# The band gap of crystals that contain gallium: a search for a target value

Our goal is a band gap of 1.617 eV, within 0.070 eV, and the candidates are 12 crystals that contain gallium. Each is calculated separately with PBE+D3(BJ) using GPAW 26.7.0. It should be kept in mind that the geometries come from a prior relaxation with PBEsol.

The mean atomic mass is already known for every candidate, and the table below lists it.

```
candidate   structure  mean atomic mass (u)
Ca2GaSn          Amm2                    67
Ga2InSb2As       Imm2                    95
Ga3Te4          Fd-3m                   103
AlGaInSb3        P3m1                    96
Al3GaO6            Pm                    25
Ga3InAs3P          Pm                    72
Ga2AsN            R3m                    57
Al4GaInSb6       P3m1                    85
GaIn4Sb5         Imm2                   114
AlGaAg2S4         I-4                    55
AlGa2Sb2P       I-4m2                    73
Ga3In2As5          C2                    81
```

Earlier results for crystals that contain gallium show that those with a higher mean atomic mass mostly have a smaller band gap. This trend guides the choice of which candidate to try next.

We start with Ga3In2As5, for which the calculation gives 0.149 eV. Because the last value is too low, the next candidate should have a lower mean atomic mass. AlGaAg2S4, at 55 u, is chosen and yields 1.489 eV. Since the value lies below the target, we turn to a crystal with a lower mean atomic mass, namely Al3GaO6 with 25 u, and obtain 3.389 eV. The results gathered so far, read alongside the rule that steered the search, point to a mean atomic mass somewhere between 25 u and 55 u for the crystal we are looking for. None of the remaining candidates lies in that range, so the search stops here. Of all the crystals computed, AlGaAg2S4 came nearest, at 1.489 eV.